Among 10 crystals that contain arsenic, we look for an effective electron mass of 0.089 mₑ, allowing 0.010 mₑ. Candidates are calculated one after another with GLLB-SC in GPAW. Structural relaxation was done separately, with PBEsol. For each candidate, the band gap is already known from earlier calculations:

```
candidate,structure,band gap (eV)
Ba4As2O,I4/mmm,1.90
As3N5,Imm2,2.17
AlGaAsP,P3m1,2.00
Mg3AsH3,Pm-3m,4.41
Al2AsP,P3m1,2.94
AsP2N5,Cm,4.26
Ga3InAs2P2,Pmm2,1.30
K2AuAs,Cmcm,2.35
GaIn4AsP4,Cm,1.16
Ga4SbAsP2,Cm,0.47
```

We are guided by a trend from earlier results for crystals that contain arsenic: a larger band gap mostly comes with a larger effective electron mass.

1. The first candidate is As3N5, with an effective electron mass of 0.250 mₑ.
2. To bring the value down, the search moves to a smaller band gap and takes Ga4SbAsP2 (0.47 eV), which gives 0.087 mₑ.

The search ends here, since this crystal is the one that matches 0.089 mₑ.